## ZnHgTeS (Pmm2): the biaxial strain in the (001) plane required for a prescribed mean nearest-neighbour distance

Calculations at the PBE level in VASP 6.6.1 were used to locate the biaxial strain in the (001) plane at which ZnHgTeS (Pmm2) attains a mean nearest-neighbour distance of 2.5454 Å, to within 0.0010 Å. Runs can be carried out only at -0.8, 0, +0.8 and +1.6 %, with no intermediate settings.

The first run, at -0.8 %, gives 2.5330 Å.

It is known that stretching a crystal usually moves its atoms apart. As the value reached so far is too low, the search moves to the side this points to, where 0 % gives 2.5394 Å.

A straight line through the last two runs reaches the target at about +0.75 %. The nearest available setting is +0.8 %, which gives 2.5460 Å.

This agrees with the target of 2.5454 Å within the tolerance, and the search therefore ends here.